Searching among films with (010) faces that contain sulfur for a chosen minimum direct gap

Calculations with r2SCAN in the unnamed plane-wave code, made one candidate at a time, are used to find which of 11 films with (010) faces that contain sulfur reaches a minimum direct gap of 2.582 eV, within 0.080 eV.

Previous calculations supply the mean nearest-neighbour distance of all the candidates, gathered in the table below.

```
candidate           crystal structure                    film  mean nearest-neighbour distance (Å)
BaTiAg2S4(010)                   I222                  10.5 Å                               2.4339
BaSrZn2S2O2(010)                 Amm2                   3.9 Å                               2.1255
PbSO3(010)                     P2_1/m                   8.0 Å                               1.7284
Mg2CdSeS2(010)                 Cmc2_1                  10.7 Å                               2.4368
Mg2SnS3(010)                     Immm                   8.2 Å                               2.6227
ZnCd2Hg2S5(010)                    Cm                   8.1 Å                               2.4087
Li3AlGa2Se3S3(010)                 Cm                   5.5 Å                               2.3538
Na2In3AgS6(010)                  C2/m                   5.7 Å                               2.5643
YS2(010)                         C2/m                   4.3 Å                               2.4233
Cu2GeS3(010)                     Imm2                   5.5 Å                               2.2004
Zr2SO3(010)                         –  10 Å, S at the surface                               2.1753
```

Looking at earlier results for films with (010) faces that contain sulfur, a larger mean nearest-neighbour distance generally comes with a smaller minimum direct gap. This trend, limited to films with (010) faces that contain sulfur, shapes the search.

Beginning with Li3AlGa2Se3S3(010), we obtain a minimum direct gap of 2.044 eV. To bring the value up, the next choice has a smaller mean nearest-neighbour distance: Cu2GeS3(010), at 2.2004 Å, giving 0.286 eV. Cu2GeS3(010) goes the wrong way, which shows that the mean nearest-neighbour distance alone does not decide the outcome. The search continues. Since the value is below the target, a crystal with a smaller mean nearest-neighbour distance comes next. PbSO3(010), whose mean nearest-neighbour distance is 1.7284 Å, yields 2.959 eV. The last result is too high. Going to a larger mean nearest-neighbour distance means BaSrZn2S2O2(010), with 2.1255 Å, and its result is 3.115 eV. Contrary to the rule of thumb, BaSrZn2S2O2(010) takes us further from the target, a reminder that the mean nearest-neighbour distance is not the whole story. We carry on. Since the value is above the target, a crystal with a larger mean nearest-neighbour distance comes next. Zr2SO3(010), whose mean nearest-neighbour distance is 2.1753 Å, yields 2.578 eV. This is the crystal being sought, so the search ends here.